## Target density: candidates from crystals that contain sulfur

We are looking for a crystal with a density of 3.70 g/cm³, give or take 0.10 g/cm³, among 12 crystals that contain sulfur. Each candidate is calculated in turn with BLYP+D4, using VASP.

Known values of mean atomic mass for all candidates:

\begin{tabular}{lr}
\hline
candidate & mean atomic mass (u) \\
\hline
TaS2 (CdI2 type) & 82 \\
PbS (WC type) & 120 \\
HgS (zinc blende) & 116 \\
VS2 (CdI2 type) & 38 \\
CdS (wurtzite) & 72 \\
EuS (rock salt) & 92 \\
BaS (rock salt) & 85 \\
MoS2 (R3m) & 53 \\
PbS (Cmcm) & 120 \\
PbS (rock salt) & 120 \\
MnS (rock salt) & 43 \\
ZnS (wurtzite) & 49 \\
\hline
\end{tabular}

Previous results suggest that, for crystals that contain sulfur, the density is mostly higher where the mean atomic mass is higher. Candidates are picked with this in mind.

First up is MnS, which gives 4.71 g/cm³.

That is too high, so a crystal with a lower mean atomic mass is next: VS2, whose mean atomic mass is 38 u. It gives 3.76 g/cm³.

That matches the target of 3.70 g/cm³. Search closed after two runs.